We seek the biaxial strain in the (110) plane at which PbSe (rock salt) has a volume per atom of 29.0 Å³, to within 0.1 Å³, and we use r2SCAN in the unnamed code to find it. The calculations cover only the settings -2.4, -1.2, 0, +1.2 and +2.4 %.

The search opens with a run at 0 %. It yields 29.5 Å³. The value so far is too high. Since stretching a crystal usually gives it more volume, the next run moves to -2.4 %, which gives 28.6 Å³.

The last two runs, joined by a straight line, point to roughly -1.3 %. We choose -1.2 %, the nearest available setting, and find 29.0 Å³. This meets the target 29.0 Å³ within the tolerance and ends the search after three runs.